For NaCNO (R3m), the goal is a mean nearest-neighbour distance of 1.4955 Å within 0.0020 Å, and the pressure that gives it is sought through PBEsol calculations in VASP 6.6.1. Runs are possible at 0, 2.5, 5, 7.5 and 10 GPa only, so the answer has to be one of these settings.

At 0 GPa, the first run yields 1.5114 Å. It is known that pressure usually brings the atoms closer together. With the current value too high, this points to 5 GPa, and the result there is 1.4834 Å. A straight line through the last two runs reaches the target at about 2.8 GPa. The nearest available setting is 2.5 GPa, which gives 1.4952 Å. This is within the tolerance, and the search ends after three runs.